### Debye temperature across a set of crystals of space group R-3c

Which of 12 crystals of space group R-3c has a Debye temperature of 707.79 K, within 20.00 K? The Debye temperature is calculated with PET-OMat-S in UPET, one candidate at a time.

The known mean atomic mass of the candidates is as follows.

\begin{tabular}{lr}
\hline
candidate & mean atomic mass (u) \\
\hline
InBO3 & 35 \\
ScBO3 & 21 \\
LaAlO3 & 43 \\
LuBO3 & 47 \\
GaBO3 & 26 \\
Co3C & 47 \\
Sr3As2 & 83 \\
Al2Se3 & 58 \\
In2S3 & 65 \\
Al2S3 & 30 \\
NdAlO3 & 44 \\
VBO3 & 22 \\
\hline
\end{tabular}

Earlier results for crystals of space group R-3c show that those with a higher mean atomic mass mostly have a lower Debye temperature. This trend guides the choice of candidates. We start with In2S3, which gives 254.13 K. This is too low, so a crystal with a lower mean atomic mass is next: ScBO3, with a mean atomic mass of 21 u. It gives 735.92 K. This is too high, so a crystal with a higher mean atomic mass is next: VBO3, with a mean atomic mass of 22 u. It gives 712.68 K. This crystal satisfies the tolerance and is the one looked for, and the search concludes after three runs.